Density of Ba4Nb2AlFeO12 (Amm2) as a function of strain along [010] under uniaxial stress

Calculations with PBE in GPAW are used to locate the strain along [010] under uniaxial stress at which the density of Ba4Nb2AlFeO12 (Amm2) equals 6.085 g/cm³ to within 0.005 g/cm³. Runs are available only at 0, +1.5, +3 and +4.5 %.

We begin at 0 % and obtain 6.179 g/cm³. The current value is too high, and stretching a crystal usually lowers its density. This points to +3 % as the next setting. It gives 6.115 g/cm³. From the last two runs, a straight line places the target at roughly +4.4 %, so the nearest available setting, +4.5 %, is run next and gives 6.084 g/cm³. The result matches the target of 6.085 g/cm³ within the tolerance, so the search stops after three runs.